**Finding a crystal with the wanted band gap among crystals that contain germanium**

We search 11 crystals that contain germanium for one with a band gap of 3.62 eV, within 0.09 eV, and calculate each candidate in turn with AM05 in Quantum ESPRESSO. A relaxation with PBE provides the crystal structures for these calculations. We start from the mean atomic mass, already known for all candidates:

| candidate | structure | mean atomic mass (u) |
|---|---|---|
| Ti3SiGe2 | P6_3/mmc | 52.82 |
| Sr6SiGeO2 | Pmma | 65.84 |
| MoSiGe | I4mm | 65.55 |
| Ge3Sn4Pb | P3m1 | 112.49 |
| SiGeO4 | R-3m | 27.45 |
| La2GePbO6 | I4/m | 65.36 |
| Si5Ge6Sn | Cm | 57.91 |
| HfSi4GeN8 | I-4 | 33.97 |
| Si5Ge | P3m1 | 35.51 |
| Si4GeSn2C5 | Pm | 40.20 |
| Ru4Si3Ge | P2_1 | 70.15 |

For crystals that contain germanium, earlier results link a higher mean atomic mass to a smaller band gap in most cases, and we pick candidates accordingly.

1. Our first calculation, for Sr6SiGeO2, yields 0.18 eV.
2. We need a higher result, so we take SiGeO4, with a lower mean atomic mass of 27.45 u. The calculation gives 3.65 eV.

This crystal matches the target of 3.62 eV, and the search ends.